The aim is to find the pressure at which the volume per atom of InP (zinc blende) reaches 20.17 Å³, within 0.60 Å³. Calculations with PBE in the unnamed plane-wave code are used to answer this. Runs can be carried out at -2, -1, 0, 3, 7, 15, 30, 50, 75 and 100 GPa, and at no other settings.

For the first run, at 0 GPa, the value obtained is 26.46 Å³. It is known that pressure lowers the volume per atom. With the current value too high, the search therefore continues at 3 GPa, where the result is 25.28 Å³. According to a linear estimate from the last two runs, the target lies at about 16.0 GPa. A run at the nearest available setting, 15 GPa, gives 22.32 Å³. The last two runs, joined by a straight line, point to roughly 23.7 GPa. Since 30 GPa is the nearest setting available, it is calculated next and gives 20.17 Å³. Since the target of 20.17 Å³ is met within the tolerance, the search stops here.